### Picking a crystal by its minimum direct gap from crystals of space group R3m

Suppose we need a minimum direct gap of 1.81 eV, within 0.20 eV, and have 10 crystals of space group R3m to choose from. Using G0W0@PBEsol in VASP, we calculate the minimum direct gap of one candidate after another. The structures used here come from an earlier relaxation with PBEsol, a different method. The mean atomic mass of every candidate is already known:

| candidate | mean atomic mass (u) |
|---|---|
| CsGeBr3 | 89.1 |
| InBSbP | 69.6 |
| GaInAsP | 72.6 |
| InGaZnO4 | 44.8 |
| BaSrTi2O6 | 41.7 |
| Tl3SbS3 | 118.7 |
| AgCNO | 37.5 |
| BaSrHf2O6 | 67.8 |
| ScGaAsP | 55.1 |
| BaSrZr2O6 | 50.3 |

Among crystals of space group R3m, a higher mean atomic mass mostly goes with a smaller minimum direct gap, according to earlier results. This helps us choose.

Candidate one is BaSrHf2O6, and its minimum direct gap is 5.31 eV.

This lies above the target. A crystal with a higher mean atomic mass comes next, namely Tl3SbS3 (118.7 u), and the result is 1.72 eV.

That matches 1.81 eV closely enough, and we have found our crystal.